**Finding the strain along [001] under uniaxial stress that gives CsSnIBr2 (Amm2) the wanted transverse strain**

Calculations with CP2K at the PBE+D3(BJ) level are employed to determine the strain along [001] under uniaxial stress at which the transverse strain of CsSnIBr2 (Amm2) equals −0.3 % within 0.1 %. Only the settings -2, -1, +1 and +2 % are accessible to the calculations, which restricts the comparison to these points.

The opening run is made at −2 % and returns 0.6 %. The result so far was too high, and since a crystal that is stretched in one direction usually shrinks across it, the next run used −1 %, which gave 0.3 %.

A straight line through the last two runs reaches the target at about +1.0 %, and the nearest available setting, +1 %, gives −0.3 %. This lies within the tolerance, and the search ended there.

Taken together, these calculations are summarized below in the order in which they were made.

| strain (%) | transverse strain (%) |
|---|---|
| −2 | 0.6 |
| −1 | 0.3 |
| 1 | −0.3 |